This section describes a search: at which biaxial strain in the (001) plane does the density of Hf3NbO8 (P-4m2) come to 10.01 g/cm³, within 0.02 g/cm³? The calculations were done with PBEsol, using Quantum ESPRESSO. For this question the available settings are -2.25, -1.5, -0.75 and 0 %. Intermediate values cannot be run.

The first run, at 0 %, gives 9.80 g/cm³. The result so far is too low, and stretching a crystal usually lowers its density. On that basis the search continues with -1.5 %, which returns 10.02 g/cm³. Since this is within the tolerance, we stop here.